## Finding the thickness of a film with (11-20) faces that gives ZrTiN2 (P-6m2) a chosen mean nearest-neighbour distance

For ZrTiN2 (P-6m2), the mean nearest-neighbour distance should reach 2.075 Å, within 0.003 Å. The task is to find the thickness of a film with (11-20) faces at which this happens. Each run is an r2SCAN calculation in VASP. The calculations can only be done at 4.6, 6.1, 7.6 and 9.1 Å.

The first run, at 4.6 Å, gives 2.020 Å. The first result, taken at the outermost setting, was under the target. The search can only move one way from there, so 6.1 Å followed, giving 2.039 Å. The result is closer to the target, but not close enough. I continued in the same direction to 9.1 Å. There the result is 2.088 Å. The target is bracketed by the runs at 6.1 Å and 9.1 Å. A run in between, at 7.6 Å, gives 2.074 Å. This is within the tolerance. The search is complete.